Among 12 crystals that contain nitrogen, we search for one whose minimum direct gap equals 1.175 eV to within 0.080 eV. Each candidate is calculated in turn with PBEsol in Quantum ESPRESSO. The mean nearest-neighbour distance of every candidate is already known from earlier calculations and is collected below.

| candidate | mean nearest-neighbour distance (Å) |
|---|---|
| Sc2GaInN4 (I4/mmm) | 2.1833 |
| CuCSN (R3m) | 1.4689 |
| Hf3Si3N8 (R3) | 1.8046 |
| Ge2SiN4 (Cc) | 1.7825 |
| CaLiN (Pnma) | 2.1810 |
| MgScNO (P4/mmm) | 2.1755 |
| YSc2InN4 (C2/m) | 2.2692 |
| ScAl2In3N6 (P31m) | 1.9827 |
| Al4GaP4N (Imm2) | 2.1865 |
| TiZnN2 (I-42d) | 1.9444 |
| TiCdN2 (R-3m) | 2.1667 |
| Y2InN3 (Immm) | 2.3839 |

Earlier results for crystals that contain nitrogen show that those with a larger mean nearest-neighbour distance mostly have a smaller minimum direct gap. This trend guides the choice among the candidates.

We begin with Ge2SiN4, for which the calculation gives 2.680 eV. As the value is too high, the next candidate should have a larger mean nearest-neighbour distance. For Al4GaP4N, with 2.1865 Å, the calculation gives 0.552 eV. A linear estimate from the last two results suggests a mean nearest-neighbour distance near 2.0682 Å. The closest remaining candidate is ScAl2In3N6, with 1.9827 Å, which yields 1.272 eV. This is too high, so a crystal with a larger mean nearest-neighbour distance is chosen next: TiCdN2, with a mean nearest-neighbour distance of 2.1667 Å. It gives 1.139 eV. That crystal meets the target within the tolerance, so the search concludes here, having taken four runs.